Biaxial strain in the (0001) plane needed to reach a target mean nearest-neighbour distance in NbTe2 (CdI2 type)

At which biaxial strain in the (0001) plane does the mean nearest-neighbour distance of NbTe2 (CdI2 type) reach 2.800 Å, within 0.001 Å? This is answered here by calculations with vdW-DF-C09 in SIESTA 5.4.2. Keep in mind that runs exist only for -3, -1.5, 0, +1.5 and +3 %, so the answer must be one of these settings.

The search starts at 0 %, and the value there is 2.807 Å. Because stretching a crystal usually moves its atoms apart, a result that is too high tells us which side to search on. The next run uses -1.5 % and gives 2.800 Å. Since this lies within the tolerance, the search is finished.